### The biaxial strain in the (001) plane at which GaAlP2 (Pmn2_1) attains a chosen maximum zone-centre phonon frequency without LO shift

The aim here is to find the biaxial strain in the (001) plane at which GaAlP2 (Pmn2_1) has a maximum zone-centre phonon frequency without LO shift of 463.49 cm⁻¹ to within 2.00 cm⁻¹. We address this with PBEsol in VASP. Runs are available at -3, -1.5, 0, +1.5 and +3 % and at no other settings.

Our first calculation was done at +3 %. It yields 419.71 cm⁻¹. Because the first run was already at a limit of the range and came out too low, the remaining choices all fall on one side. 0 % was next in line and produced 441.55 cm⁻¹. The linear estimate based on the last two runs is about -3.0 %. Running at -3 %, the nearest setting on offer, gives 464.56 cm⁻¹. That result lies within the tolerance, and no further runs were needed. The search took three runs in total.